Finding the biaxial strain in its plane at which SnSeS (single layer) attains a chosen mean nearest-neighbour distance

Using PBE in CP2K, I searched for the biaxial strain in its plane at which the calculated mean nearest-neighbour distance of SnSeS (single layer) equals 2.6919 Å to within 0.0020 Å. Calculations can be carried out only at the following settings: -1.6, -0.8, 0, +0.8 and +1.6 %.

I began at 0 % and obtained 2.6733 Å. It is known that stretching a crystal usually moves its atoms apart. As my value so far was too low, I moved to +0.8 %, where the calculation gave 2.6822 Å. From a linear estimate through the last two points, the target should lie at roughly +1.67 %. I chose +1.6 % as the nearest available setting, which gave 2.6912 Å. This lies within the tolerance around the target of 2.6919 Å, so I ended the search after three runs.